## Setting the density of PtIrSiGe (Pm) by biaxial strain in the (001) plane

Sought here is the biaxial strain in the (001) plane at which PtIrSiGe (Pm) attains a density of 13.03 g/cm³, within 0.04 g/cm³, as calculated with PET-OMAD-S in UPET. Only the following settings are available for the runs: -3, -1.5, 0, +1.5 and +3 %.

A first run at 0 % results in 13.41 g/cm³. It is known that stretching a crystal usually lowers its density. As the current value is too high, the next setting is +1.5 %, and it gives 13.22 g/cm³. Drawing a straight line through the last two results puts the target near +3.0 %, so the next run is at +3 %. It gives 13.04 g/cm³. This lies within the tolerance, and the search ends here.